Among 8 crystals of space group P3_121 that contain oxygen, which one comes to a Debye temperature of 334.7 K, within 20.0 K? To find out, MACE-MPA-0 calculations are run in MACE, one crystal at a time.

We already have the mean atomic mass for all candidates, as listed here.

| candidate | mean atomic mass (u) |
|---|---|
| HgO | 108 |
| GaBiO4 | 57 |
| InNO4 | 32 |
| GaSbO4 | 43 |
| SiO2 | 20 |
| CaLi2SiO4 | 18 |
| NiPO4 | 26 |
| GeO2 | 35 |

The choice is guided by a trend seen earlier for crystals of space group P3_121 that contain oxygen. Those with a higher mean atomic mass mostly show a lower Debye temperature.

1. First calculated: CaLi2SiO4, giving 654.7 K.
2. The result is too high. We move to a crystal with a higher mean atomic mass, GaBiO4 (57 u), which gives 122.3 K.
3. Through the last two results a straight line suggests a mean atomic mass near 41 u. GaSbO4, at 43 u, is the nearest of the remaining candidates and gives 220.1 K.
4. A linear estimate through the last two points gives a mean atomic mass of about 27 u. The remaining crystal closest to that is NiPO4, at 26 u. It comes out at 327.8 K.

The result is within the tolerance. This is the crystal we were searching for.